### Searching among point defects in crystals that contain copper for a chosen substitution energy

This study searches among 15 point defects in crystals that contain copper for one with a substitution energy of -0.40 eV, to within 0.10 eV, calculating candidates one by one with PBEsol in the unnamed code. The table below gives the change in volume per atom of each candidate, taken from earlier calculations.

| candidate | crystal structure | defect | change in volume (%) |
|---|---|---|---|
| CuAu2Sn3 | P-3m1 | As-doped, cell of 36 atoms | -0.66 |
| In2CuAu3 | P4mm | Hg-doped, cell of 24 atoms | 1.71 |
| Cu2PS4 | I-42m | Se-doped, cell of 56 atoms | 0.66 |
| CoCu2SnS4 | I-42m | Fe-doped, cell of 32 atoms | 0.51 |
| Cu2SiS3 | Cc | B-doped, cell of 36 atoms | -2.25 |
| InCuSe2 | I-42d | Cd-doped, cell of 32 atoms | -0.34 |
| NbCuPd6 | P4/mmm | Fe-doped, cell of 32 atoms | 0.16 |
| Cu4SnP10 | R3m | O-doped, cell of 30 atoms | -2.02 |
| Al2Ni3Cu3 | P-4m2 | Au-doped, cell of 32 atoms | 2.12 |
| LaCuO3 | R-3c | Ag-doped, cell of 40 atoms | 2.21 |
| YCuO2 | R-3m | Cd-doped, cell of 28 atoms | 0.90 |
| Cu3Ge | P6_3/mmc | Ni-doped, cell of 24 atoms | -0.65 |
| SrCuO2 | P4/mmm | Ga-doped, cell of 32 atoms | 0.76 |
| CaCuO2 | P4/mmm | Se-doped, cell of 32 atoms | 6.52 |
| Cu2ZnSnS4 | I-42m | Ge-doped, cell of 32 atoms | 2.17 |

Among point defects in crystals that contain copper, a larger change in volume per atom has mostly gone together with a higher substitution energy in earlier results, and the search uses this as a guide. The first calculation, for Cd-doped InCuSe2, yields a substitution energy of 0.22 eV. As the result exceeds the target, we turn to a crystal with a smaller change in volume per atom, namely As-doped CuAu2Sn3 (-0.66 %), which yields 0.58 eV. The calculation for As-doped CuAu2Sn3 did not follow the rule of thumb, as its result lies further from the target. The change in volume per atom is thus only a rough guide, and the search proceeds. To bring the value down toward the target, we move to a smaller change in volume per atom with O-doped Cu4SnP10, whose change in volume per atom is -2.02 %. Its result is -0.42 eV. O-doped Cu4SnP10 meets the target of -0.40 eV with -0.42 eV, after three runs.